Among 13 sheets that contain hafnium, we look for one with an in-plane Young's modulus within 1.00 N/m of 47.82 N/m. Calculations with PBEsol in the unnamed code are run for one candidate at a time. From earlier calculations we know the mean nearest-neighbour distance of each candidate. These values are collected below.

```
candidate,mean nearest-neighbour distance (Å)
ZrHfTe2SeS,2.6721
Hf4BrN4Cl3,2.2808
ZrHf2Se4S2,2.5840
ZrHfSnSe6,2.6723
HfTiSe4,2.5713
HfTiS4,2.4410
HfTeSe,2.7214
HfTiTe4,2.7819
ZrHfP2Cl2,2.5485
ZrHf2SeS5,2.5438
ZrHf2S6,2.5322
Hf2SeS3,2.5468
Hf3SeS5,2.5378
```

The choice is guided by earlier results for sheets that contain hafnium, in which a larger mean nearest-neighbour distance mostly comes with a lower in-plane Young's modulus.

The search starts with ZrHf2S6, which gives 78.45 N/m.

Since the value is too high, we choose ZrHfSnSe6, whose mean nearest-neighbour distance is larger, at 2.6723 Å. Its result is 52.04 N/m.

The value exceeds the target, which points to a crystal with a larger mean nearest-neighbour distance. HfTeSe has 2.7214 Å, and its calculation gives 49.17 N/m.

The linear estimate from the last two results is a mean nearest-neighbour distance of about 2.7445 Å. Of the crystals left, HfTiTe4, at 2.7819 Å, is nearest, and it gives 44.21 N/m.

The search therefore ends without a match. Taken together, the results so far and the rule that guided the search place the mean nearest-neighbour distance of the wanted crystal between 2.7214 Å and 2.7819 Å, yet none of the untried candidates falls in that range. The nearest value came from HfTeSe, at 49.17 N/m. This conclusion rests on four runs.